This record follows a search through 11 point defects in crystals that contain selenium for a change in volume per atom of −1.22 %, within 0.10 %. Each candidate is calculated in turn with r2SCAN+D3(BJ), using VASP.

Earlier calculations give the distance to the site's neighbours for every candidate, as shown in the following table.

| candidate | crystal structure | defect | mean distance to neighbours (Å) |
|---|---|---|---|
| ZrTiSeS3 | P3m1 | I-doped, cell of 24 atoms | 2.842 |
| ZrHf2SeS5 | P3m1 | I-doped, cell of 36 atoms | 2.926 |
| W2TeSe2S | P3m1 | 12.5% P | 2.372 |
| GaSe | R3m | As-doped, cell of 28 atoms | 2.405 |
| SnSeS | P2_1/m | Sb-doped, cell of 24 atoms | 2.904 |
| TiSe2 | CdI2 type | 25% As | 2.614 |
| Sn2Se3S | Pc | 12.5% Sb | 2.715 |
| Hf3Te3Se2S | P3m1 | 8.33% Cl | 2.643 |
| Hf2TeSeS2 | P3m1 | 12.5% Sc | 2.540 |
| ZrHf2Se4S2 | Cm | Br-doped, cell of 27 atoms | 2.813 |
| WMoTeSe3 | P-3m1 | 16.7% In | 2.823 |

For point defects in crystals that contain selenium, earlier results suggest that a larger distance to the site's neighbours usually comes with a larger change in volume per atom, and the search follows this.

1. The first candidate is Hf2TeSeS2 with 12.5% Sc, whose change in volume per atom comes out at −0.02 %.
2. The value is too high, which points to a smaller distance to the site's neighbours. The next choice, As-doped GaSe at 2.405 Å, yields −1.20 %.

This crystal meets the target of −1.22 %, and the search stops after two runs.